The target is a volume per atom of 22.364 Å³ for GaCuSe2 (I-42d), with a tolerance of 0.040 Å³. The setting varied is the biaxial strain in the (001) plane. Each run uses PBE+D3(BJ) in CP2K. Calculations are available only at -1.2, 0, +1.2 and +2.4 %.

The search starts at +2.4 %. The result is 22.446 Å³. A result that is too high calls for a change of setting. The change is chosen because stretching a crystal usually gives it more volume. +1.2 % is taken next. It yields 22.260 Å³. The target is 22.364 Å³. It lies between the results of +1.2 % and +2.4 %, which are next to each other. Neither is close enough. The best available setting is +2.4 %, giving 22.446 Å³. Interpolating between the two gives about +1.9 %.